### Searching among crystals with the half-Heusler structure for a target density

We search 10 crystals with the half-Heusler structure for one with a density of 10.40 g/cm³ to within 0.30 g/cm³. Candidates are calculated one after another using PET-OMat-S in UPET 0.3.1.

The following table gives the mean atomic mass, which is known for all candidates.

| candidate | mean atomic mass (u) |
|---|---|
| MgInSb | 87.0 |
| AlCuIr | 94.2 |
| CoCuPt | 105.9 |
| GaInPt | 126.5 |
| LuNiSb | 118.5 |
| HfNiPb | 148.1 |
| MgAgSb | 84.6 |
| ScPtSb | 120.6 |
| CaHF | 20.0 |
| CrNiSb | 77.5 |

In crystals with the half-Heusler structure, as earlier results show, those with a higher mean atomic mass mostly also have a higher density. The search is directed accordingly. A first calculation for CoCuPt yields 11.74 g/cm³. This is too high, so a crystal with a lower mean atomic mass comes next: AlCuIr, whose mean atomic mass is 94.2 u. It gives 10.21 g/cm³. No further crystals need to be examined, since this one meets the target within the tolerance.